# GaAgTe2 (I-42d): pressure required for a given lattice parameter c

Task: find the pressure at which GaAgTe2 (I-42d) has a lattice parameter c of 11.8705 Å (tolerance 0.0100 Å). Method: MACE-MPA-0+D3(BJ), in MACE 0.3.16. Only the settings 0, 0.5, 1 and 2 GPa are available for calculation.

Run 1 (0 GPa): 11.9685 Å.

It is known that pressure usually shortens the lattice parameters. With the value too high, the search moves to 0.5 GPa, which gives 11.9165 Å.

By a straight line through the last two points, the target lies at about 0.94 GPa. Next run at 1 GPa, the nearest possible setting, gives 11.8645 Å.

The result lies within the tolerance around the target 11.8705 Å. The search stops after three runs.